# Selection from crystals of space group I-42m by degree of spin polarisation near the Fermi level

To identify which of 13 crystals of space group I-42m reaches a degree of spin polarisation near the Fermi level of 85 % within 4 %, the degree of spin polarisation near the Fermi level is calculated candidate by candidate with r2SCAN as implemented in VASP 6.6.1. The table below lists the known mean atomic mass of each candidate.

```
candidate   mean atomic mass (u)
Cu3BiO4                     58.0
RbV2BiO6                    49.2
CoCu2SnSe4                  77.6
SrRu2PbO6                   59.3
BaCaRu2O6                   47.6
CoCu2PbSe4                  88.6
CaRu2PbO6                   54.5
CoCu2GeSe4                  71.8
BaRu2PbO6                   64.3
RbV2SbO6                    40.5
CoCu2GeTe4                  96.1
KLaRu2O6                    47.6
MnCu2SnTe4                 101.4
```

In earlier results for crystals of space group I-42m, crystals with a higher mean atomic mass were mostly found to have a lower degree of spin polarisation near the Fermi level, and this was taken into account in choosing the next candidate. A value of 55 % is found for the first candidate, Cu3BiO4. The value is too low, and BaCaRu2O6, having a lower mean atomic mass of 47.6 u, is therefore examined. It gives 92 %. A straight-line estimate through the latest two results gives a mean atomic mass of about 49.6 u. Of the candidates not yet calculated, RbV2BiO6 lies nearest, at 49.2 u, and yields 100 %. The result for RbV2BiO6 moved away from the target, contrary to the rule of thumb, so the mean atomic mass alone does not decide the outcome. The search is nevertheless continued. To lower the result, a crystal with a higher mean atomic mass is selected: CaRu2PbO6 (54.5 u). Its calculation yields 82 %. This crystal meets the target within the tolerance and is thus the one being looked for.